### The density of SrIr2 (cubic Laves) as a function of biaxial strain in the (001) plane

For SrIr2 (cubic Laves), the task is to locate the biaxial strain in the (001) plane that gives a density of 14.024 g/cm³, with a tolerance of 0.020 g/cm³. The runs are done with PBEsol in VASP 6.6.1. We cannot choose the setting freely, because runs are possible only at -1, 0, +1 and +2 %.

The search begins at +1 %, where the value is 13.898 g/cm³. Our current result is too low. We know from physics that stretching a crystal usually lowers its density. This points to 0 % as the next setting, and the calculation gives 14.019 g/cm³. Since this lies within the tolerance, no further runs are needed. In total the search took two runs.